# Finding the biaxial strain in the (001) plane that gives Au3Pd2Pt2Rh (P2/m) a chosen volume per atom

Calculations with PET-OMat-S in UPET are used to find the biaxial strain in the (001) plane at which the volume per atom of Au3Pd2Pt2Rh (P2/m) comes to 15.98 Å³, within 0.02 Å³. The available runs cover -3, -2, -1 and 0 % and nothing in between.

At 0 %, the first calculation yields 16.13 Å³. It is known that stretching a crystal usually gives it more volume. With the current value too high, the search moves to -2 % and obtains 15.83 Å³.

Treating the change between the last two runs as linear, we expect the target near -1.0 %. The run at -1 %, the nearest available, gives 15.98 Å³. The value meets the target of 15.98 Å³ within the tolerance. The search is complete after three runs.